At what pressure does the mean nearest-neighbour distance of YGa5Co (P4/mmm) reach 2.60 Å, within 0.01 Å? We answer this with PET-MAD-S 1.6 calculations in UPET. The calculations can be done at 0, 1.5, 3 and 6 GPa. No other settings are available.

The first run, at 1.5 GPa, gives 2.58 Å.

The last value was too low. Since pressure usually brings the atoms closer together, the right move is toward 0 GPa. The result there is 2.60 Å.

This is close enough to the target of 2.60 Å, and we stop after two runs.